We want the share of Te replaced by P at which AuTe2I (Pmma) has a density of 6.8 g/cm³. A deviation of up to 0.1 g/cm³ is acceptable. The calculations use optB88-vdW in SIESTA 5.4.2. The calculations are limited to the settings 0, 25, 50, 75 and 100 %.

The first run is at 50 %. It gives 7.1 g/cm³. That is too high. A single point does not show the trend. A run at 100 % gives 6.4 g/cm³. A linear estimate from the last two runs gives about 71 %. The nearest setting we can use is 75 %. There the value is 6.8 g/cm³. The result agrees with the target 6.8 g/cm³ within the tolerance. We stop after three runs.

Here are all the runs in a single table. The rows follow the sequence of the work.

| share replaced (%) | density (g/cm³) |
|---|---|
| 50 | 7.1 |
| 100 | 6.4 |
| 75 | 6.8 |